Calculations at the PET-OMAD-S+D3(BJ) level in UPET are used here to find at which strain along [0001] under uniaxial stress the density of NiO2 (CdI2 type) equals 5.213 g/cm³, within 0.010 g/cm³. The available settings are -3, -1.5, 0, +1.5 and +3 %, and runs at settings in between are not possible.

The first run, at 0 %, gives 5.145 g/cm³.

Our value at this stage is too low, and stretching a crystal usually lowers its density. The next setting is therefore −1.5 %, with a result of 5.210 g/cm³. This lies within the tolerance, so the search ends here.